Calculations with r2SCAN (unnamed code) are used to find the pressure that brings the change in volume per atom of Si3GeC2 (P3m1) to −6.1 %, within 0.4 %. Calculations are available only at the following settings: 5, 10, 15 and 20 GPa.

Starting at 5 GPa, the calculation returns −3.4 %. An extreme setting was tried first. Its result was too high, which leaves only the settings on one side of it. Of these, 15 GPa is run next and gives −8.7 %. A straight line through the last two runs reaches the target at about 10.1 GPa. The nearest available setting, 10 GPa, gives −6.2 %. As this is within tolerance of the target value, no further runs are needed.

The table below lists every run in the sequence in which it was carried out.

```
pressure (GPa)  change in volume (%)
5                               −3.4
15                              −8.7
10                              −6.2
```